Goal: find the biaxial strain in the (010) plane at which the volume per atom of Ni2PdPtSi4 (Pm) reaches 13.45 Å³, within 0.01 Å³. Calculated with PBEsol in VASP. We can compute at 0, +0.8, +1.6 and +2.4 % and at no other settings.

First calculation at 0 % gives 13.25 Å³. Value too low at this point. Stretching a crystal usually gives it more volume, so we try +0.8 % next. The run gives 13.32 Å³.

By a straight line through the last two points, the target lies at about +2.29 %. The run at +2.4 %, the closest setting available, gives 13.45 Å³. That is within the tolerance. We stop here.